Among 11 crystals of two elements, the one with a band gap of 6.456 eV, within 0.300 eV, is sought. The band gap is calculated for one candidate at a time with LDA in Elk. Structural relaxation was carried out with r2SCAN+D3(BJ) before the calculations reported here. The mean atomic mass of each candidate is already known and is listed in the following table.

| candidate | structure | mean atomic mass (u) |
|---|---|---|
| AlSe | C2/m | 53.0 |
| GaSe | R-3m | 74.3 |
| NbS2 | P6_3/mmc | 52.3 |
| LiCl | CsCl type | 21.2 |
| LiCl | rock salt | 21.2 |
| TiCl4 | C2/c | 37.9 |
| HfS2 | CdI2 type | 80.9 |
| SnI4 | P-43m | 125.3 |
| SiO2 | CdI2 type | 20.0 |
| NbTe2 | R3m | 116.0 |
| MgTe | R-3m | 76.0 |

Candidates were chosen with reference to earlier results for crystals of two elements, which show that a higher mean atomic mass mostly goes with a smaller band gap.

Starting with MgTe, a value of 1.973 eV is obtained.

A crystal with a lower mean atomic mass is required because the result lies below the target. SiO2, with a mean atomic mass of 20.0 u, is calculated next and gives 6.328 eV.

This crystal is thus the one sought, and no further candidates were calculated. In total, two runs were made.